The task is to find the biaxial strain in the (010) plane at which the mean nearest-neighbour distance of Ga2O3 (C2/m) reaches 1.8614 Å, within 0.0020 Å. This is answered by calculations with GFN1-xTB in tblite 0.8.0. Only the settings -3, -2, -1 and 0 % are available for the runs.

At 0 %, the first calculation yields 1.8814 Å.

With the value too high, the choice of the next setting follows from physics: stretching a crystal usually moves its atoms apart. The run at -1 % gives 1.8735 Å.

Drawing a straight line through the last two points puts the target near -2.5 %. The next run is therefore made at -3 %, the nearest available setting, and gives 1.8587 Å.

The runs at -3 % and -1 % lie on either side of the target. The next run, at -2 %, gives 1.8663 Å.

No available setting meets the target of 1.8614 Å. The neighbouring settings -3 % and -2 % bracket it, yet both results fall outside the tolerance. The nearest is -3 %, at 1.8587 Å, and linear interpolation between the two places the target at about -2.6 %.